At what pressure does the elastic constant C44 of ZnCu (CsCl type) come to 124.7 GPa, within 1.0 GPa? This is settled by calculations with Quantum ESPRESSO using PBEsol. Only the settings 0, 2.5, 5 and 10 GPa are accessible to the calculations, which restricts the comparison to these points.

Starting at 0 GPa, one obtains 101.3 GPa. A value that is too low at the very end of the range leaves only the settings on one side to be tried, and the search accordingly moved to 5 GPa, where the result was 113.7 GPa. Drawing a straight line through the last two points suggests roughly 9.4 GPa, so the run is made at the nearest setting, 10 GPa, which yields 125.2 GPa. The result is therefore close enough to the target, and the search concluded after three runs.